## Finding the biaxial strain in the (0001) plane that gives WTeSe (P-6m2) a chosen density

The question is which biaxial strain in the (0001) plane brings the density of WTeSe (P-6m2) to 9.288 g/cm³, within 0.010 g/cm³. Calculations with rev-vdW-DF2 in VASP 6.6.1 answer it. The available settings are -1, -0.5, 0, +0.5 and +1 %. No others can be run.

At 0 %, the first result is 9.428 g/cm³.

So far the result is too high. Since stretching a crystal usually lowers its density, the next setting is +0.5 %. It gave 9.357 g/cm³.

The linear estimate from the last two runs is about +0.99 %. The closest setting on offer is +1 %. The result is 9.286 g/cm³.

This meets the target of 9.288 g/cm³ within the tolerance. The search stops after three runs.